The question here is which share of N replaced by P gives BN (wurtzite) a density of 3.43 g/cm³, within 0.03 g/cm³. We calculate the density with PBE, using SIESTA. For this question, the available settings are 0, 16.7, 66.7, 83.3 and 100 %, and we cannot compute any values in between.

We begin with a run at 66.7 %, which gives 3.08 g/cm³.

The value lies below the target. Since a single run does not tell us the direction, we try 0 % next and obtain 3.42 g/cm³.

Since the value is within the tolerance, the search ends.